### Exercise: searching crystals of three elements for a wanted longitudinal speed of sound

The task is to find, among 10 crystals of three elements, a crystal whose longitudinal speed of sound is 8.813 km/s. A deviation of 0.100 km/s is allowed. The calculations use MACE-MPA-0 in MACE, one crystal after another.

Each candidate's volume per atom is known from earlier calculations and is shown in the table.

| candidate | structure | volume per atom (Å³) |
|---|---|---|
| ZrHgS3 | R-3c | 23.439 |
| Sc3AlO6 | R-3 | 11.113 |
| NaNbO3 | R3c | 12.602 |
| VMnP2 | Pmn2_1 | 12.664 |
| NaGaSi | P4/nmm | 20.922 |
| IrRuO4 | I4_1md | 11.018 |
| In3As2P | C222 | 28.589 |
| Ca3SiO | Pm-3m | 21.659 |
| Ta4Co7Cu | C2/m | 12.810 |
| SiGe7Sn2 | Cm | 25.072 |

To choose, we look at earlier results for crystals of three elements. There, a lower longitudinal speed of sound mostly goes with a larger volume per atom.

The search begins with Ca3SiO, which gives 6.611 km/s.

This is too low. So we pick a crystal with a smaller volume per atom: Sc3AlO6, with 11.113 Å³. It gives 8.744 km/s.

The search ends here, since this crystal is the one we looked for.